# Tuning the minimum direct gap of BaAgSeF (P4/nmm) through the strain along [100] under uniaxial stress

To see where the minimum direct gap of BaAgSeF (P4/nmm) comes to 2.142 eV within 0.005 eV, I varied the strain along [100] under uniaxial stress and calculated each case with HSE06 in the unnamed code. I can't choose the setting freely. The runs can be done at 0, +1, +2 and +3 % and at no other values.

Starting at 0 %, I got a value of 2.240 eV. The value from my first run was too high, and that run had used the last setting available in that direction. That left one side only, so I tried +2 % and got 2.175 eV. From a linear estimate based on the last two results, the target should lie near +3.0 %. I ran the closest available setting, +3 %, and got 2.141 eV. This is close enough to 2.142 eV, and the search ended with that run.